To find the pressure that brings the volume per atom of SrF2 (fluorite) to 14.96 Å³ within 0.10 Å³, a series of PBEsol calculations was run in the unnamed code. Calculations are, however, available only at -2, -1, 0, 0.3, 0.7, 1.5, 3, 5, 7.5 and 10 GPa, so the answer must be drawn from these settings alone.

At 0 GPa, the calculation yields 15.91 Å³. 0.7 GPa is the setting taken next. The reasoning is straightforward: the value is at present too high, and pressure lowers the volume per atom. At 0.7 GPa the calculation gives 15.76 Å³. A straight line through the last two runs reaches the target at about 4.43 GPa. The nearest available setting is 5 GPa, which gives 14.99 Å³. This agrees with the target of 14.96 Å³ to within the tolerance, and the search ends after three runs.